Finding the strain along [0001] under uniaxial stress that gives TaMoTe2S2 (P-6m2) a chosen density

This page records a search for the strain along [0001] under uniaxial stress at which the density of TaMoTe2S2 (P-6m2) comes to 7.63 g/cm³, with a tolerance of 0.01 g/cm³. All runs use rev-vdW-DF2 in VASP. The runs are restricted to -1.6, -0.8, 0, +0.8 and +1.6 %. No other settings can be used.

The first run, at 0 %, gives 7.66 g/cm³. The current value is too high. It is known that stretching a crystal usually lowers its density, so +1.6 % is the sensible next step. The run at +1.6 % gives 7.56 g/cm³. Drawing a straight line through the last two results puts the target at roughly +0.48 %. We therefore run at +0.8 %, the closest setting available, and get 7.61 g/cm³. The search ends without a match. 0 % and +0.8 % are adjacent settings whose results bracket 7.63 g/cm³, yet both fall outside the tolerance. +0.8 % comes closest, giving 7.61 g/cm³. Interpolating linearly between them puts the target at roughly +0.48 %.